We now seek, among 10 crystals of space group Pmn2_1 that contain oxygen, a crystal with a bulk modulus of 178 GPa, allowing 6 GPa. The bulk modulus is obtained with PBEsol in VASP 6.6.1 for one candidate after another.

The following table gives, for each candidate, the volume per atom obtained in earlier calculations.

```
candidate  volume per atom (Å³)
HfSnO4                     12.3
OsSnO                      15.5
AlHO2                       7.0
RbNaLi2O2                  15.7
InHO2                       9.9
TaSbO4                     13.7
RuSO                       11.9
GaHO2                       7.8
BeCdO2                     10.4
CdTeO4                     14.7
```

Earlier results for crystals of space group Pmn2_1 that contain oxygen show that those with a larger volume per atom mostly have a lower bulk modulus. This guides the choice of the next candidate.

We begin with InHO2 and obtain 137 GPa. To bring the value up, we move to a smaller volume per atom and take GaHO2, at 7.8 Å³. The calculation gives 161 GPa. The result lies below the target. We therefore turn to a crystal with a smaller volume per atom, namely AlHO2 (7.0 Å³), and obtain 179 GPa. This is the crystal we sought: AlHO2, with 179 GPa, found after three runs.